For Ba2NbBiO6 (P4/mmm), the aim is a lattice parameter c of 8.4164 Å within 0.0100 Å, reached by varying the pressure. The runs use PBEsol in the unnamed code. Runs can be carried out at 0, 2.5, 5, 7.5 and 10 GPa, and at no other setting.

The first run, at 0 GPa, gives 8.5323 Å. The value obtained so far is too high. Since pressure usually shortens the lattice parameters, the next run uses 2.5 GPa, which gives 8.4739 Å.

A linear estimate from the last two results places the target near 5.0 GPa. The closest setting available, 5 GPa, yields 8.4193 Å. This value lies within the tolerance of the target, so the search stops here.